**A target maximum zone-centre phonon frequency without LO shift among crystals of space group Immm**

The task is to pick from 8 crystals of space group Immm the one whose maximum zone-centre phonon frequency without LO shift is 636.84 cm⁻¹, to within 10.00 cm⁻¹. Each candidate in turn is calculated with PET-OMAD-S, using UPET.

We already know the volumes per atom from earlier calculations. They are:

```
candidate   volume per atom (Å³)
ZrTa4C5                    11.23
Ti2SiGe                    14.81
Ti2Nb3CN4                  10.16
Cs2PtS2                    27.88
Mg5Se4S                    19.64
Hf3GaN2                    14.07
Zr3Hf2C2N3                 11.98
GaBSbAs                    18.05
```

For crystals of space group Immm, earlier results show that a larger volume per atom mostly goes with a lower maximum zone-centre phonon frequency without LO shift. This guides the choice.

The first calculation, for ZrTa4C5, gives a maximum zone-centre phonon frequency without LO shift of 661.33 cm⁻¹.

We need to come down, so we choose Hf3GaN2, whose volume per atom is larger, at 14.07 Å³. This gives 518.42 cm⁻¹.

A linear estimate from the last two points gives a volume per atom of about 11.72 Å³. Of those left, Zr3Hf2C2N3 comes nearest, with 11.98 Å³. It gives 601.81 cm⁻¹.

The search ends without a match. By the results so far and the search rule, the wanted crystal should have a volume per atom between 11.23 Å³ and 11.98 Å³. No untried candidate lies in that range. The closest result was ZrTa4C5's, at 661.33 cm⁻¹.